Screening of films that contain indium by electron affinity

To find an electron affinity of 3.91 eV within 0.04 eV among 15 films that contain indium, the candidates are calculated one by one with PBE+D3(BJ) in GPAW. Before these calculations, all structures were relaxed with PBEsol.

The following table reports the band gap of each candidate from earlier calculations.

| candidate | crystal structure | film | band gap (eV) |
|---|---|---|---|
| GaIn2AsN2(11-20) | P3m1 | 3.6 Å | 1.60 |
| AlGaInP3(010) | Imm2 | 5.9 Å | 0.40 |
| AlGa4InAs2P4(010) | Cm | 17.8 Å | 0.82 |
| In2Te5(100) | I4/m | 12.0 Å | 0.93 |
| AlInSbAs(11-20) | R3m | 8.6 Å | 0.90 |
| AlIn2P3(010) | Imm2 | 12.2 Å | 1.34 |
| Ga2InAs2P(100) | Imm2 | 8.1 Å | 1.07 |
| GaInBiSb(11-20) | R3m | 4.5 Å | 0.90 |
| AgInTe2(11-20) | R3m | 9.2 Å | 0.67 |
| GaInAsN(11-20) | P3m1 | 5.6 Å | 0.51 |
| InBP2(11-20) | R3m | 7.3 Å | 0.57 |
| AlInAsP(11-20) | R3m | 12.2 Å | 1.05 |
| GaInN2(11-20) | P3m1 | 10.1 Å | 0.79 |
| InCuSe2(110) | I-42d | 10.2 Å | 0.57 |
| AlIn4Sb3As2(010) | Cm | 6.7 Å | 0.26 |

For films that contain indium, earlier results indicate that the band gap and the electron affinity mostly move in opposite directions: a larger band gap tends to accompany a smaller value of electron affinity. The choice of candidates follows this.

For In2Te5(100), the first candidate, the calculation gives 4.15 eV.

This result is too high, so the next candidate has a larger band gap: Ga2InAs2P(100), with 1.07 eV. It gives 3.94 eV.

This is the crystal that was looked for, and the search ends.